For Ru (hcp), the pressure giving a mean nearest-neighbour distance of 2.6031 Å (within 0.0010 Å) is determined by a series of LDA runs in SIESTA 5.4.2. No settings other than 0, 2.5, 5, 7.5 and 10 GPa were considered in the runs.

The first calculation, at 0 GPa, results in 2.6186 Å. So far the value is too high. 5 GPa is tried next, since pressure usually brings the atoms closer together. It gives 2.6082 Å. A straight line through the last two runs reaches the target at about 7.5 GPa. The nearest available setting, 7.5 GPa, gives 2.6031 Å. The target of 2.6031 Å is met within the tolerance, and the search is stopped.